Maximum zone-centre vibration frequency of PaO2 (fluorite) as a function of share of O replaced by S

The aim is to find the share of O replaced by S at which PaO2 (fluorite) has a maximum zone-centre vibration frequency of 373.69 cm⁻¹ to within 5.00 cm⁻¹. Each run is a MACE-MPA-0 calculation in MACE. Only 0, 25, 50, 87.5 and 100 % can be used as settings for the runs.

A first calculation at 50 % returns 362.00 cm⁻¹. This is too low, and one run does not show which way to go. A second run at 25 % gives 373.75 cm⁻¹.

This is within the tolerance, so the search ends after two runs. Interpolation between the runs puts the exact value of 373.69 cm⁻¹ at about 25.1 %.